**Finding the biaxial strain in the (001) plane that gives BaSrTi2O6 (P4mm) a target mean nearest-neighbour distance**

We want to find the biaxial strain in the (001) plane at which BaSrTi2O6 (P4mm) has a mean nearest-neighbour distance of 2.127 Å, to within 0.003 Å, using r2SCAN in VASP 6.6.1. The settings open to us are -0.8, 0, +0.8 and +1.6 %, and no runs are possible in between.

Starting from 0 %, the result is 2.094 Å.

Our current value is too low. Physics points the way here: stretching a crystal usually moves its atoms apart. Following that, we moved to +0.8 % and obtained 2.110 Å.

From a straight line through the previous two points, the target should lie at roughly +1.65 %. Running at the nearest setting, +1.6 %, gives 2.129 Å.

The run at +1.6 % gives 2.129 Å, which meets the target of 2.127 Å. In total, three runs were needed.